Search over biaxial strain in the (0001) plane for the target volume per atom of V2WN3 (P3)

The aim here is to find the biaxial strain in the (0001) plane at which V2WN3 (P3) has a volume per atom of 10.108 Å³, to within 0.020 Å³. The runs were done with r2SCAN in VASP. Calculations are available only at the following settings: -1, 0, +1 and +2 %.

The first run, at 0 %, gives 9.804 Å³.

The value so far is too low. Since stretching a crystal usually gives it more volume, the next setting to try is +2 %, which gives 10.101 Å³. That meets the target within the tolerance, which ends the search after two runs.